## Finding the share of Si replaced by Ge that gives ZrTi2NbSi4 (Pm) a chosen distance to the site's neighbours

Suppose we need the distance to the site's neighbours of ZrTi2NbSi4 (Pm) to be 2.6701 Å, to within 0.0002 Å. At which share of Si replaced by Ge does that happen? Calculations with PET-OMat-S in UPET can tell us. Keep in mind that runs can only be done at the following settings: 0, 6.25, 12.5 and 25 %.

Our first try is at 12.5 %, and it gives 2.6694 Å. This value is below the target, and one point alone does not show the direction to move. A second run at 6.25 % gives 2.6623 Å.

Because the last step took us away from the target, the next setting is 25 %, on the opposite side, giving 2.6706 Å. No setting gives a result within the tolerance. The two neighbours 12.5 % and 25 % have results on either side of the target of 2.6701 Å, and 25 % is the closer of them with 2.6706 Å. A straight line between the two results would meet the target at about 19.8 %.

For reference, here are all the runs from this walkthrough, listed in the order they were carried out.

| share replaced (%) | mean distance to neighbours (Å) |
|---|---|
| 12.5 | 2.6694 |
| 6.25 | 2.6623 |
| 25 | 2.6706 |